Which of 8 crystals that contain tin has a band gap of 0.79 eV, within 0.10 eV? The band gap is calculated for one candidate at a time, with mBJ in VASP. The geometries used here were relaxed with another method, LDA.

The table below gives the known mean atomic mass of each candidate.

| candidate | structure | mean atomic mass (u) |
|---|---|---|
| SnO2 | P3_221 | 50 |
| SnPbTeS | R3m | 121 |
| SrTi2SnO6 | Fm-3m | 40 |
| Sr6SnPbO2 | P4/mmm | 88 |
| ZrSnPb2O6 | P4/mmm | 72 |
| TiSnPb2O6 | I4/m | 68 |
| Si2SnO6 | C2 | 30 |
| SnAs2O7 | P2_1/c | 38 |

Earlier results for crystals that contain tin show that a higher mean atomic mass mostly goes with a smaller band gap. We use this to choose.

First candidate: Si2SnO6. Result: 5.60 eV. That is too high. So a crystal with a higher mean atomic mass is next: SnPbTeS, with 121 u. It gives 0.84 eV. This crystal fits. The search stops here.